Finding the biaxial strain in the (100) plane that gives Si3GeSeN4O (P1) a set strain normal to the plane

The task: find the biaxial strain in the (100) plane that gives Si3GeSeN4O (P1) a strain normal to the plane of -0.494 %, within 0.050 %. We calculate with r2SCAN in the unnamed code. We restrict the search to the settings we can compute, which are -1.5, -0.75, +0.75 and +1.5 %.

The search starts at +0.75 %, with a result of -0.266 %.

Physics points the way here: a crystal that is stretched in a plane usually gets thinner across it. With the value too high, we pick +1.5 %. The result is -0.517 %.

The result is within the tolerance, so no further run is needed.